Calculations with PBEsol, run in GPAW, are used to find the biaxial strain in the (001) plane that gives LuNiBi (half-Heusler) a volume per atom of 20.74 Å³ within 0.02 Å³. The available settings are limited to -1.5, -1, -0.5 and 0 %, and no runs can be made at other values.

At -1.5 %, the first calculation yields 20.42 Å³.

As stretching a crystal usually gives it more volume, and the present result is too low, the setting -1 % lies on the appropriate side. Its run gives 20.57 Å³.

Drawing a straight line through the last two results places the target at about -0.43 %. The run is made at -0.5 %, the nearest setting, and gives 20.73 Å³.

The target is 20.74 Å³, and this result falls within the tolerance. The search ends after three runs.